The question here concerns CsPbBr3 (cubic perovskite): for what share of Br replaced by Cl is its mean nearest-neighbour distance equal to 3.07 Å, within 0.01 Å? I address it with PET-OMAD-S+D3(BJ), as implemented in UPET. Calculations are available only at the following settings: 0, 33.3, 50, 83.3 and 100 %.

I started the search at 100 %, where the value comes out as 3.01 Å. I began at one end of the range of settings, and the result there was too low. All remaining candidates lie on the opposite side, so the second run uses 50 %. It gives 3.05 Å. A straight line through the last two runs reaches the target at about 25 %. The nearest available setting is 33.3 %, and there I obtain 3.07 Å. The result falls within the tolerance, and three runs were enough to reach it.